PW91 calculations in GPAW are used to identify, among 9 crystals that contain indium, a crystal whose formation energy equals -0.453 eV/atom within 0.080 eV/atom. One candidate is calculated at a time. Values of the volume per atom from earlier calculations are given below for all candidates.

```
candidate	volume per atom (Å³)
Ca2InAgO4 (P4/mmm)	17.327
AlGa4InP6 (P3m1)	21.976
InCuAuSb (P3m1)	21.406
Ga2InP3 (P3m1)	22.859
Mg2MnIn (Heusler)	19.922
AlGaIn2Se6 (P-6m2)	25.383
AlGaIn2O6 (P-6m2)	11.657
ScAl2InO6 (R3)	10.283
GaInAs2 (P3m1)	26.639
```

In previous results for crystals that contain indium, the volume per atom and the formation energy tend to rise together, so a larger volume per atom is taken to indicate a higher formation energy when candidates are selected. The first candidate, GaInAs2, yields a formation energy of -0.268 eV/atom. The value exceeds the target, so a candidate with a smaller volume per atom is chosen. For AlGaIn2Se6 (25.383 Å³), -0.484 eV/atom is obtained. A value of -0.484 eV/atom is obtained for AlGaIn2Se6, which meets the target of -0.453 eV/atom, and the search is concluded after two runs.